# Finding the biaxial strain in the (001) plane that gives SiGeO4 (I-4) a chosen volume per atom

The aim here is to find the biaxial strain in the (001) plane at which SiGeO4 (I-4) has a volume per atom of 16.033 Å³, within 0.030 Å³. The volume per atom was calculated with PBE in VASP 6.6.1. Runs could be performed only at 0, +0.75, +1.5 and +2.25 %.

A first run at +2.25 % gives 16.412 Å³. At this point the value is too high. It is known that stretching a crystal usually gives it more volume. Following this, we chose +1.5 %, which gives 16.252 Å³. A straight line through the last two runs reaches the target at about +0.47 %. The nearest available setting is +0.75 %, which gives 16.090 Å³. The last step helped but was not large enough. A run further on, at 0 %, gives 15.935 Å³. The target of 16.033 Å³ lies between the results for the neighbouring settings 0 % and +0.75 %, but neither result is within the tolerance. The closest is +0.75 %, with 16.090 Å³. A straight line between the two results reaches the target at about +0.47 %.